### Crystals that contain gallium with a prescribed band gap

Task: find, among 9 crystals that contain gallium, a crystal whose band gap is 1.4 eV (tolerance 0.1 eV). Method: r2SCAN, program: VASP, one candidate per run. From earlier calculations, the formation energy of every candidate is known. The values are:

| candidate | structure | formation energy (eV/atom) |
|---|---|---|
| KGaS2 | I-42d | -1.195 |
| Al2Ga5Sb4As3 | R3m | -0.320 |
| GaBO3 | R-3c | -2.372 |
| Al2GaAs3 | Imm2 | -0.571 |
| GaAs | Pa-3 | -0.293 |
| GaInP2 | Amm2 | -0.421 |
| Ga7Sb6P | R3m | -0.233 |
| GaBP2 | P-3m1 | 0.269 |
| ScAlGaN3 | P3m1 | -1.238 |

Among crystals that contain gallium, a higher formation energy has mostly gone with a smaller band gap in earlier results. The search uses this as a guide.

The search begins with Al2Ga5Sb4As3, which gives 0.0 eV. The value is below the target. The next candidate, KGaS2, has a lower formation energy of -1.195 eV/atom and yields 3.2 eV. A straight line through the last two results puts the target at a formation energy of about -0.703 eV/atom. Of the remaining candidates, Al2GaAs3 comes nearest (-0.571 eV/atom). It gives 1.8 eV. Linear estimate: formation energy about -0.393 eV/atom. Nearest remaining candidate: GaInP2, -0.421 eV/atom. Result: 1.4 eV. The result is within the tolerance, so this is the crystal that was looked for.